**Finding a target surface energy among films with (110) faces that contain gold**

Question for this entry: which of the 13 films with (110) faces that contain gold reaches a surface energy of 0.880 J/m² (within 0.040 J/m²)? Each candidate gets its own PBE calculation in GPAW 26.7.0. From earlier calculations I already have the mean nearest-neighbour distance of each candidate:

```
candidate	crystal structure	film	mean nearest-neighbour distance (Å)
RbKAu2(110)	Heusler	5.8 Å	3.368
LaMgAlAu(110)	F-43m	7.6 Å	2.971
Au(110)	fcc	13.3 Å	2.889
LuInAu2(110)	Heusler	4.9 Å	2.926
ScAuGe(110)	half-Heusler	4.4 Å	2.657
MnAlAu2(110)	Heusler	9.0 Å	2.758
CoAuSi2(110)	Pmc2_1	9.0 Å	2.312
AuPt(110)	P4/mmm	10.1 Å	2.822
KNaAu2(110)	P4/mmm	8.0 Å	3.123
AgAu(110)	P4/mmm	10.3 Å	2.903
In4Au(110)	Ccce	8.6 Å	2.830
Ga2Au(110)	antifluorite	11.0 Å	2.680
InAu(110)	P4/mmm	13.4 Å	2.977
```

I go by a trend among films with (110) faces that contain gold: a larger mean nearest-neighbour distance usually comes with a lower surface energy.

1. The first candidate is LaMgAlAu(110), and its surface energy comes out as 0.805 J/m².
2. Too low. I moved to LuInAu2(110), whose mean nearest-neighbour distance is smaller (2.926 Å), and got 0.805 J/m².
3. That is too low, so next is a crystal with a smaller mean nearest-neighbour distance: AgAu(110), at 2.903 Å. It gives 0.867 J/m².

That matches 0.880 J/m² within tolerance, so I have my crystal.